## Tuning the lattice parameter c of NbFeSe4 (P2/m) by pressure

The question addressed here is what pressure gives NbFeSe4 (P2/m) a lattice parameter c of 6.100 Å, allowing a deviation of 0.010 Å. It is answered by calculations with rev-vdW-DF2 in VASP. The available settings are limited to 0, 1, 2 and 3 GPa.

At 0 GPa, the initial calculation yields 6.209 Å.

So far the value is too high. It is known that pressure usually shortens the lattice parameters. The search therefore continues with 1 GPa, and the result is 6.094 Å.

This agrees with the target of 6.100 Å within the tolerance, and the search ends after two runs.